Goal: find the strain along [1-100] under uniaxial stress at which the transverse strain of V2GaC (P6_3/mmc) reaches 0.193 %, within 0.020 %. We run PET-MAD-S 1.6 calculations in UPET 0.3.1. The setup allows runs at -1, -0.5, +0.5 and +1 % and at no other settings.

We start at +0.5 % and get -0.099 %. So far the value is too low, and a crystal that is stretched in one direction usually shrinks across it. This points to -0.5 % as the next setting. It gives 0.095 %. From the last two runs a straight line gives roughly -1.01 %. We take -1 % as the nearest setting. Result: 0.192 %. This is within the tolerance, so the search stops here.